Which biaxial strain in the (0001) plane gives Ga2TeSe (P-6m2) a density of 5.510 g/cm³, within 0.010 g/cm³? We find out by calculation with PBE+D3(BJ) in GPAW 26.7.0. Runs are available only at -3, -2, -1 and 0 %.

The first run, at 0 %, gives 5.264 g/cm³. So far the value is too low. We know that stretching a crystal usually lowers its density. The search therefore moves to −2 %. The result is 5.420 g/cm³.

By a linear estimate, the target lies at about −3.2 %. The nearest setting available is −3 %, which yields 5.503 g/cm³. This meets the target within the tolerance. The search took three runs.